For LuNiSb (half-Heusler), the pressure is sought at which the density equals 10.088 g/cm³ within 0.040 g/cm³. All runs use PET-OMAD-S in UPET 0.3.1. Runs exist for 0, 2, 4 and 8 GPa only.

The search begins at 0 GPa, with a result of 9.893 g/cm³.

Given that pressure raises the density, and that the present result is too low, the search continues with 2 GPa. The value there is 10.080 g/cm³.

That result meets the target of 10.088 g/cm³ within the tolerance, so no further runs are needed.